We have 11 crystals of space group P2. We want one whose minimum direct gap is 1.24 eV, give or take 0.20 eV. The minimum direct gap comes from HSE06@PBE calculations in GPAW, one crystal after another. Geometry: relaxed with PBEsol before the calculations shown here.

The mean atomic mass is already known for each candidate. The table lists it.

```
candidate  mean atomic mass (u)
HfSiSnO6                  46.81
SiCO4                     17.35
AuSbTe2O8                 58.49
LaYTaNbO8                 52.47
ZnHgTeSe                 118.14
HfSn3O8                   55.22
ZrHfSiO6                  43.75
HfSiGeO6                  41.69
GeSn3O8                   46.40
Ge3SnO8                   38.72
SnCO4                     32.45
```

We use a trend from earlier results. In crystals of space group P2, the minimum direct gap is mostly smaller when the mean atomic mass is higher.

1. For HfSiGeO6, the first candidate, the minimum direct gap is 6.37 eV.
2. Above the target. Next candidate: ZnHgTeSe, with a higher mean atomic mass of 118.14 u. Result: 0.76 eV.
3. Below the target. Next candidate: HfSn3O8, with a lower mean atomic mass of 55.22 u. Result: 4.09 eV.
4. Since the result is too high, we choose a crystal with a higher mean atomic mass. This is AuSbTe2O8, at 58.49 u. Its result is 1.65 eV.

Result: no match. By the search rule and the data so far, the mean atomic mass should lie between 58.49 u and 118.14 u. The remaining candidates all fall outside this range. Closest result: AuSbTe2O8, with 1.65 eV.